**Determination of the biaxial strain in the (001) plane at which Si5SnC6 (Pm) reaches a target minimum direct gap**

The question is at which biaxial strain in the (001) plane the minimum direct gap of Si5SnC6 (Pm) equals 0.989 eV, to within 0.010 eV. It is answered by PBEsol calculations carried out in GPAW. Runs are available only at the following settings: -1.5, -0.75, 0, +0.75 and +1.5 %.

The initial calculation at +0.75 % yields 1.153 eV. The value is too high, and the direction of change is not yet known. A second run at 0 % gives 1.098 eV. From a linear estimate the target lies at about −1.49 %. At −1.5 %, the nearest available setting, the value is 0.985 eV. This value lies within the tolerance around the target of 0.989 eV, so the search stops here.